# SrTi2PbO6 (P4mm): adjusting strain along [110] under uniaxial stress to reach a given band gap

Using GPAW 26.7.0 at the GLLB-SC level, we searched for the strain along [110] under uniaxial stress giving SrTi2PbO6 (P4mm) a band gap of 3.61 eV, within 0.01 eV. All structures were relaxed with PBEsol before these calculations. The settings open to us are limited to -3, -1.5, 0 and +3 %.

The first run, at +3 %, gives 3.72 eV. Starting from an extreme setting gave a value above the target. That leaves only the settings on one side, and 0 % comes next, at 3.65 eV. Drawing a straight line through the last two results suggests about -1.7 %. The nearest setting we can use is -1.5 %, giving 3.59 eV. No available setting hits 3.61 eV closely enough. It sits between the values for the neighbouring settings -1.5 % and 0 %, with -1.5 % the closer at 3.59 eV. A linear estimate between the two reaches the target at about -1.0 %.